Finding the share of Hf replaced by Si that gives HfO2 (rutile) a chosen density

At which share of Hf replaced by Si does the density of HfO2 (rutile) come to 9.3 g/cm³, within 0.3 g/cm³? This is answered with SevenNet-l3i5 in SevenNet. The available runs are limited to 0, 25, 50, 75 and 100 %.

A first run is made at 50 %. The result is 7.2 g/cm³. This is below the target. A second run, at 25 %, is needed to find the direction. It gives 8.3 g/cm³. By a linear estimate from the last two runs, the target lies at about 2 %. The next run is at 0 %, the closest setting. It gives 9.2 g/cm³. The result is close enough to the target. The search took three runs.